# Finding among crystals that contain lead a crystal with a given minimum direct gap

Among 14 crystals that contain lead, the workflow searches for one with a minimum direct gap of 0.680 eV within 0.100 eV. The minimum direct gap is obtained from HSE06 calculations in the unnamed code, one candidate at a time. Before these calculations, the structures had been relaxed with a different method, PBEsol. The following table gives the mean atomic mass of every candidate, which is known in advance.

```
candidate            mean atomic mass (u)
Pb4Te3Se (R3m)                      161.3
Hf2SnPb3O9 (P4/mmm)                  82.8
SiGeSnPbO8 (Imm2)                    46.2
BaSn2PbO6 (P4/mmm)                   67.8
Ba2ZrPbO6 (P4/mmm)                   66.9
Na6WPbO8 (P2)                        41.1
Ba2HfPbO6 (P4/mmm)                   75.6
CdPbTeSe (R3m)                      131.5
PbClF (P4/nmm)                       87.2
In2Pb3O5F2 (I4/mmm)                  80.8
Hg3Pb3Te4Se2 (P3m1)                 157.6
Pb4Se3S (Pmmm)                      137.2
CdPb3Te2Se2 (R3m)                   143.4
HfTiPb2O6 (Pmm2)                     73.7
```

Earlier results for crystals that contain lead show that those with a higher mean atomic mass mostly have a smaller minimum direct gap. The next candidate is chosen with this in mind.

Starting with CdPbTeSe, the calculated minimum direct gap is 1.341 eV.

Because the value is too high, the search turns to Hg3Pb3Te4Se2, which has a higher mean atomic mass (157.6 u). The calculation gives 0.880 eV.

The result is above the target. The search therefore moves to a crystal with a higher mean atomic mass, Pb4Te3Se (161.3 u), which gives 0.623 eV.

This value matches 0.680 eV within the tolerance, so this crystal is the one that was looked for.